**Finding the share of Na replaced by Li that gives NaS (P-62m) a target lattice parameter a**

Here I determine, with PET-OMat-S calculations in UPET, the share of Na replaced by Li at which NaS (P-62m) has a lattice parameter a of 6.82 Å within 0.04 Å. I can give results for 0, 33.3, 66.7, 83.3 and 100 % only, since these are the settings at which runs are possible.

I start at 83.3 %, which gives 7.01 Å. Too high so far. Since a single run does not fix the direction, I run at 100 % as well and get 6.81 Å.

This is within the tolerance, so I stopped after two runs. By interpolation between the runs, the value would be exactly 6.82 Å at about 99.2 %.